Calculations with PBE in VASP 6.6.1 tell us at which strain along [11-20] under uniaxial stress the minimum direct gap of ScGa3O6 (R3) equals 3.061 eV within 0.007 eV. The available runs use 0, +0.75, +1.5 and +2.25 %, and nothing lies in between.

Starting at 0 %, we find 3.211 eV. The search starts at the end of the available range, but the value there is too high. As a result, every remaining candidate lies on one side, and +1.5 % comes next. It yields 3.119 eV.

A straight line through the last two runs reaches the target at about +2.45 %. The nearest available setting is +2.25 %, and it gives 3.064 eV. The run at +2.25 % gives 3.064 eV, which meets the target of 3.061 eV. The search takes three runs.